I looked for the biaxial strain in the (001) plane at which ZrSiO4 (I4_1/a) has a volume per atom of 10.13 Å³, within 0.01 Å³. The runs used PBE in VASP. Keep in mind that the settings are limited to -1, -0.5, 0, +0.5 and +1 %.

I began with a run at 0 %. It came out at 10.08 Å³. The value is too low. From physics, stretching a crystal usually gives it more volume. So the next run uses +0.5 %. The result is 10.13 Å³. This lies within the tolerance of the target. The search took two runs.